Which biaxial strain in the (110) plane gives SiGe2 (I-4m2) the wanted in-plane stress

At which biaxial strain in the (110) plane does the in-plane stress of SiGe2 (I-4m2) reach 2.84 GPa, within 0.30 GPa? We answer this with LDA calculations in VASP. Settings available for runs: -2, -1, +1 and +2 %. Intermediate values are not covered.

The search begins at +1 %, with a result of 1.42 GPa. So far the result is too low. It is known that more stretching needs more tensile stress, so +2 % is the next setting to try. It gives 2.73 GPa. This matches the target of 2.84 GPa within tolerance. The search stops after two runs.